Tuning the density of CuSn (NiAs type) by biaxial strain in the (0001) plane

The target is a density of 8.42 g/cm³ for CuSn (NiAs type), within 0.03 g/cm³. We calculate with PBEsol in VASP to locate the biaxial strain in the (0001) plane that gives it. Runs are available at -2.4, -1.2, 0, +1.2 and +2.4 % and at no other setting.

Our first run uses 0 % and returns 8.26 g/cm³.
With the value too low, the study turns to the side that the physics favours, because stretching a crystal usually lowers its density. It runs -1.2 % and obtains 8.40 g/cm³.
This falls inside the tolerance, and no further run is needed.